**On the biaxial strain in the (100) plane required for a given volume per atom in MnFe2Ni9 (Cmmm)**

This page records a search for the biaxial strain in the (100) plane that brings the volume per atom of MnFe2Ni9 (Cmmm) to 11.59 Å³ (tolerance 0.04 Å³), using PET-OMat-S as implemented in UPET. Runs can be carried out at -1.5, 0, +1.5 and +3 % and at no other settings.

A first calculation at 0 % gives a value of 11.11 Å³. So far the value is too low. It is known that stretching a crystal usually gives it more volume. The search therefore continues with +3 %, and the result is 11.59 Å³. This agrees with the target of 11.59 Å³ within the tolerance, and the search ends after two runs.